Calculations in SIESTA with optB88-vdW are used here. They should find the biaxial strain in the (001) plane at which ZnO (zinc blende) reaches a volume per atom of 12.213 Å³, within 0.006 Å³. Only a limited set of settings is available. It consists of 0, +0.75, +1.5 and +2.25 %.

The search begins at 0 %, with a result of 12.178 Å³. Our value is too low. Because stretching a crystal usually gives it more volume, the search moves toward +1.5 %. That run gives 12.265 Å³.

The linear estimate from the last two runs is +0.60 %. Nearest to that is +0.75 %, which gives 12.217 Å³. Close enough. The target of 12.213 Å³ is reached, and the search ends after three runs.